Search among crystals that contain tantalum for a target formation energy

To find which of 12 crystals that contain tantalum has a formation energy of −0.9431 eV/atom within 0.1000 eV/atom, I calculated the candidates one by one with PBEsol in VASP. Earlier calculations provide the mean nearest-neighbour distance for each candidate, as listed in the following table.

| candidate | structure | mean nearest-neighbour distance (Å) |
|---|---|---|
| Ta4VN5 | I4/m | 2.1225 |
| TaNbCo9W | R3m | 2.4505 |
| TaW2 | Fmmm | 2.7281 |
| Ta3P2C | Amm2 | 2.2472 |
| TaSi3SnC3 | P3m1 | 1.9961 |
| TaWMo | Amm2 | 2.7415 |
| Sr2TaGaO6 | P4/mcc | 2.1013 |
| TaVO5 | P4/nmm | 1.7464 |
| TaAlN2O | Fmmm | 1.9699 |
| TaCo6Mo | P-6m2 | 2.4512 |
| Ta3Nb | P4/mmm | 2.8396 |
| TaW3Si8 | Cmmm | 2.6161 |

I picked the next candidate using a trend seen in earlier results for crystals that contain tantalum, where those with a larger mean nearest-neighbour distance mostly also have a higher formation energy.

Starting with TaW2, I obtain −0.0724 eV/atom. Because this is too high, I picked TaNbCo9W next, with a smaller mean nearest-neighbour distance (2.4505 Å). The calculation yields −0.2165 eV/atom. To bring the result down, I turned to Ta3P2C, which has a smaller mean nearest-neighbour distance of 2.2472 Å. Its result is −0.2600 eV/atom. Since the result exceeds the target, the next candidate has a smaller mean nearest-neighbour distance. I took TaAlN2O (1.9699 Å) and obtained −1.0002 eV/atom. That is within the tolerance of the target, and I stopped the search at this crystal.